The aim is to find, among 11 crystals that contain magnesium, a crystal with a mean nearest-neighbour distance of 1.215 Å, allowing 0.040 Å. Calculations with SevenNet-l3i5+D3(BJ) in SevenNet are done for one candidate after another.

The following table gives the mean atomic mass, already available for all candidates.

```
candidate           mean atomic mass (u)
MgCdS2 (I-42d)                     50.21
MgZnO2 (P-6m2)                     30.42
MgSiO3 (C2/c)                      20.08
CaMgH4O4 (C2/m)                    13.24
MgZnAlGa3O8 (R3m)                  32.42
Mg2TiGeO6 (R3)                     26.51
CaMg2N2 (P-3m1)                    23.34
Mg2SeS (P3m1)                      39.91
Mg4Ti2SiGeO12 (R3)                 24.28
MgGeO3 (P4mm)                      28.99
Mg2B2O5 (P-1)                      16.69
```

Earlier results for crystals that contain magnesium show that those with a higher mean atomic mass mostly have a larger mean nearest-neighbour distance. This trend guides the choice among the candidates.

The search starts with Mg4Ti2SiGeO12, whose mean nearest-neighbour distance is found to be 1.887 Å.

Since the value is too high, we move to a crystal with a lower mean atomic mass, namely CaMgH4O4 at 13.24 u. Its result is 1.223 Å.

The search thus ends with this crystal, which matches the target of 1.215 Å within the tolerance. In total it took two runs.